The aim is to find the pressure at which the lattice parameter c of WMoP2Br2 (P-6m2) reaches 12.3042 Å, to within 0.0070 Å. Calculations with vdW-DF-cx in SIESTA are used for this. Only the following settings can be calculated: 0, 0.5, 1 and 2 GPa.

A first run at 2 GPa yields 12.2083 Å. Current value: too low. As pressure usually shortens the lattice parameters, the search turns to 0.5 GPa, which returns 12.3060 Å. The result is close enough to the target, and no further runs are needed.